Finding the share of Ca replaced by Cd that gives CaF2 (fluorite) a chosen band gap

We want to find the share of Ca replaced by Cd at which CaF2 (fluorite) has a band gap of 4.108 eV, give or take 0.100 eV. To get there we run r2SCAN calculations in the unnamed plane-wave code. The list of possible settings is short: 0, 25, 50, 75 and 100 %. Nothing outside that list can be run.

First we try 50 %. The result is 4.978 eV. The value is above the target, and one point doesn't show us the direction. A second run at 100 % gives 3.793 eV.

If we draw a straight line through the last two points, it hits the target near 87 %. So we run at 75 %, the closest available setting, and get 4.362 eV. The settings 75 % and 100 % are next to each other, and the target of 4.108 eV falls between their results. Neither is close enough. The better of the two is 75 %, giving 4.362 eV. If we join the two results with a straight line, it reaches the target at about 86 %.